Which of 11 crystals that contain silver has a mean nearest-neighbour distance of 2.19 Å, within 0.03 Å? The mean nearest-neighbour distance is determined for one candidate at a time with UPET using PET-OMat-S.

Listed below is the known mean atomic mass of each candidate crystal.

| candidate | mean atomic mass (u) |
|---|---|
| Zn5AlAgSn (R3m) | 72.6 |
| Ag2HgSnSe2S2 (Cm) | 94.6 |
| CdAg2HgAs2S6 (P1) | 72.6 |
| AgAu4Sb (P-6m2) | 169.6 |
| AgPb (P4/nmm) | 157.5 |
| K2GaAgF6 (Fm-3m) | 37.0 |
| Li4InAgGe2 (R-3m) | 49.5 |
| Ag2PdSn (Pmn2_1) | 110.2 |
| NaAg3Cl4 (P-43m) | 61.1 |
| AgSb3 (Cu3Au type) | 118.3 |
| Mn2GaAgSe4 (I-42m) | 75.4 |

The choice of candidates was guided by earlier results for crystals that contain silver, in which a higher mean atomic mass is mostly accompanied by a larger mean nearest-neighbour distance. The search starts with Ag2HgSnSe2S2, for which the calculation gives 2.54 Å. Because the last value is too high, Li4InAgGe2 is chosen next for its lower mean atomic mass of 49.5 u, yielding 2.70 Å. That Li4InAgGe2 moves the result away from the target shows the limits of the rule of thumb, since the mean atomic mass is not all that counts. As the result exceeds the target, the search turns to a crystal with a lower mean atomic mass, namely K2GaAgF6 (37.0 u), and obtains 2.21 Å. The crystal thus satisfies the requirement, and the search concluded after three runs.